For LaNi5 (P6/mmm), we search for the pressure that brings the volume per atom to 13.72 Å³, within 0.06 Å³. Each run uses PBEsol in GPAW. Only the settings 0, 4, 8 and 16 GPa are available for a run, and the search stays within them.

The first run, at 4 GPa, gives 13.38 Å³.

At this point the value is too low. The next run uses 0 GPa, because pressure lowers the volume per atom, and it gives 13.71 Å³. The result falls within the tolerance, which completes the search.